**Search for the thickness of a film with (110) faces that gives CdTe (zinc blende) the wanted band gap**

Calculations with PBE (CP2K 2026.2) were used to establish which thickness of a film with (110) faces brings the band gap of CdTe (zinc blende) to 1.43 eV, with a tolerance of 0.01 eV. All crystal structures were relaxed beforehand with PBEsol. At 6.9, 9.2, 11.5 and 13.8 Å, and at no other setting, runs could be performed.

The search begins at 11.5 Å, where the result is 1.51 eV.

To see which way to move from a value that is too high, the setting is changed to 13.8 Å, where the result is 1.42 eV.

The search stops at 13.8 Å, which gives 1.42 eV and so meets the target.